At which biaxial strain in the (0001) plane does the mean nearest-neighbour distance of Nb2WMo2 (R-3m) come to 2.7433 Å, within 0.0020 Å? Calculations with r2SCAN in VASP are used to answer this. Calculations are available only at the following settings: -3, -2, -1 and 0 %.

The search starts at 0 %, with a result of 2.7525 Å.

It is known that stretching a crystal usually moves its atoms apart. As the value was too high, the search moved to -2 %, and the result was 2.7242 Å.

Linear estimation from the last two runs places the target near -0.7 %. The closest available setting, -1 %, gives 2.7439 Å.

The deviation from the target is within the tolerance. The search therefore ends.

Table of all runs, listed in the order in which they were carried out:

| strain (%) | mean nearest-neighbour distance (Å) |
|---|---|
| 0 | 2.7525 |
| -2 | 2.7242 |
| -1 | 2.7439 |